Selecting from crystals that contain tantalum by elastic constant C44

The search covers 15 crystals that contain tantalum and seeks an elastic constant C44 of 121 GPa, within 6 GPa, using PET-OMAD-S in UPET 0.3.1 for one candidate after another. Each candidate already has a calculated formation energy from earlier work, listed here:

| candidate | structure | formation energy (eV/atom) |
|---|---|---|
| Ta2Nb2VN5 | P-6m2 | -1.33 |
| TaNbGe | P3m1 | 0.05 |
| TiTa2Al | P4/mmm | -0.05 |
| TaSi2 | I4/mmm | -0.49 |
| TaNbRu6 | P4/mmm | -0.16 |
| Ta2NbN3 | P-6m2 | -1.36 |
| TiTaRu2 | Heusler | -0.54 |
| Ta4NbVN6 | P-6 | -1.27 |
| Ta2PtW | P4/mmm | -0.28 |
| Ta3Pb | Pm-3n | 0.25 |
| Ta6CN2 | P312 | -0.96 |
| HfTaCu2 | P-6m2 | 0.24 |
| TaNbCN | P4/mmm | -0.90 |
| Ta2Be | I4/mcm | -0.15 |
| TaWMoP3 | P3m1 | -0.75 |

Earlier results for crystals that contain tantalum show that those with a higher formation energy mostly have a lower elastic constant C44. This guides the choice of candidates.

1. The first result, for Ta2NbN3, is 185 GPa.
2. Since the value lies above the target, the search picks TaWMoP3, whose formation energy of -0.75 eV/atom is higher. It gives 184 GPa.
3. The result exceeds the target. The search moves to a higher formation energy and takes Ta2Be (-0.15 eV/atom), which gives 119 GPa.

The search ends here, after three runs, with this crystal as the answer.